### Matching a target density within a set of crystals that contain oxygen

Among 8 crystals that contain oxygen, we look for one with a density of 3.0 g/cm³ within 0.1 g/cm³, calculating the density with RPBE in SIESTA 5.4.2 for one candidate at a time.

For all candidates, the mean atomic mass is known in advance, as the following table shows.

| candidate | structure | mean atomic mass (u) |
|---|---|---|
| ZrTiSi2O8 | P3 | 27 |
| Ba2LaNbO6 | Fm-3m | 60 |
| SiGeO4 | P2_1 | 27 |
| Ta3VN4O4 | Cm | 59 |
| WSnO5 | Pmn2_1 | 55 |
| TiPbSO2 | P4/mmm | 64 |
| ZrO2 | I4_1/amd | 41 |
| ZrSi2SnO8 | Immm | 33 |

For crystals that contain oxygen, earlier results link a higher mean atomic mass to a mostly higher density, and the search relies on this link.

We calculate Ta3VN4O4 first and obtain 7.3 g/cm³. We continue with SiGeO4, whose mean atomic mass is lower at 27 u, because the last result is too high. This yields 3.0 g/cm³. This crystal meets the target of 3.0 g/cm³, and the search stops.